The search covers 12 crystals that contain phosphorus and looks for a volume per atom of 16.29 Å³ ± 0.60 Å³. Each candidate gets its own PBE calculation in CP2K 2026.2. The table gives the known mean atomic mass of each candidate.

| candidate | mean atomic mass (u) |
|---|---|
| In3Sb2P (I-4m2) | 103.2 |
| In2BSb2P (Imm2) | 85.8 |
| In3SbP2 (I-4m2) | 88.0 |
| AlInAsP (Pmn2_1) | 61.9 |
| LiTlSnP2 (P-4m2) | 78.4 |
| TiP (NiAs type) | 39.4 |
| AlGaIn4As5P (Cm) | 80.1 |
| SrPbP (P-6m2) | 108.6 |
| Al2In2As3P (Pmm2) | 67.4 |
| Ta3Nb3As2P4 (Pmm2) | 91.3 |
| V6PN2 (P312) | 40.5 |
| Al2In5As6P (Imm2) | 79.2 |

Earlier results for crystals that contain phosphorus show a trend: the mean atomic masses and volumes per atom mostly rise together. This trend steers the choice of the next candidate.

The first candidate is LiTlSnP2, with a volume per atom of 27.98 Å³. The result exceeds the target. We move to a lower mean atomic mass and pick TiP (39.4 u), which gives 15.88 Å³. This is the crystal sought. The search takes two runs in all.